The goal is a mean nearest-neighbour distance of 2.023 Å for TaC (zinc blende), give or take 0.001 Å. The question is what thickness of a film with (110) faces gets there. We use PBEsol calculations in VASP to find out. Runs were possible at a fixed set of settings only. These were 6.8, 10.2, 13.6 and 17 Å.

A first calculation at 13.6 Å gives 2.047 Å. The result is above the target. We need a second point to learn the direction. At 17 Å, we get 2.052 Å. The step took us further from the target. So we turn around and try 6.8 Å. It yields 2.023 Å. The value is within the tolerance. No further runs are needed.